**A search among crystals of two elements for a chosen transverse speed of sound**

This section describes a search among 11 crystals of two elements for a transverse speed of sound of 7.44 km/s, allowing 0.05 km/s. Candidates are calculated one at a time with rVV10 in the unnamed plane-wave code. For every candidate we already know the mean atomic mass, as given in the following table.

| candidate | structure | mean atomic mass (u) |
|---|---|---|
| MoTe2 | Pa-3 | 117 |
| SnO | Pnma | 67 |
| GeSe | NiAs type | 76 |
| PdTe2 | Pa-3 | 121 |
| YCu | CsCl type | 76 |
| ZrTe2 | Pa-3 | 115 |
| GeS | R3m | 52 |
| CdTe | rock salt | 120 |
| Ta2O5 | C2/m | 63 |
| BP | zinc blende | 21 |
| PdSe2 | Pa-3 | 88 |

To guide the choice, we rely on earlier results for crystals of two elements: in these, a higher mean atomic mass is mostly found together with a lower transverse speed of sound.

The first candidate is Ta2O5. Its transverse speed of sound is 2.77 km/s.

This is too low, so the next candidate should have a lower mean atomic mass. We take BP, with a mean atomic mass of 21 u, and obtain 7.45 km/s.

This crystal therefore meets the target of 7.44 km/s within the tolerance, and the search ends after two runs.